Search over biaxial strain in the (001) plane for a prescribed mean nearest-neighbour distance of ZrTi5N6 (C2/m)

The aim here is to find the biaxial strain in the (001) plane for which ZrTi5N6 (C2/m) has a mean nearest-neighbour distance of 2.088 Å, to within 0.002 Å. Calculations were carried out with UPET at the PET-OMat-S level. Runs are available at -3, -2, -1 and 0 % and at no other settings.

Starting at -1 %, we obtain 2.118 Å. The current value is too high. As stretching a crystal usually moves its atoms apart, the appropriate next setting is -2 %, and this yields 2.103 Å. A linear estimate based on the last two points places the target near -3.0 %. We therefore ran at -3 %, the closest setting available, and obtained 2.087 Å. With the target of 2.088 Å now matched within the tolerance, the search ends after three runs.

The runs discussed in this section are tabulated below in order of execution.

```
strain (%)  mean nearest-neighbour distance (Å)
-1                                        2.118
-2                                        2.103
-3                                        2.087
```